Which pressure brings the minimum direct gap of ScInW2O8 (P-3m1) to 2.71 eV? We accept results within 0.06 eV. Each run is done with the unnamed code at the r2SCAN level. Only the settings 0, 2, 4, 6 and 8 GPa are available for runs.

Starting point: 0 GPa. This gives 3.64 eV. Run one sat at the edge of the available settings. The value it gave was too high. So the search can only move one way from here. Next up is 4 GPa, which gives 2.91 eV. From a linear estimate, the target lies at about 5.1 GPa. We pick 6 GPa, the nearest available setting, and get 2.67 eV. That is close enough to 2.71 eV. We stop after three runs.